At which biaxial strain in the (0001) plane does ZnS (P6_3mc) have a minimum direct gap of 3.231 eV, within 0.008 eV? This is determined with HSE03 calculations in VASP. Geometries come from an earlier relaxation with PBEsol. Only the following settings are available for runs: -0.8, 0, +0.8 and +1.6 %.

The search begins at 0 %, with a result of 3.285 eV. This is too high, and one run does not show which direction lowers it. A second run at +1.6 % gives 3.135 eV. A straight line through the last two runs reaches the target near +0.58 %. The nearest available setting, +0.8 %, gives 3.231 eV. The result lies within the tolerance, and no further runs are needed.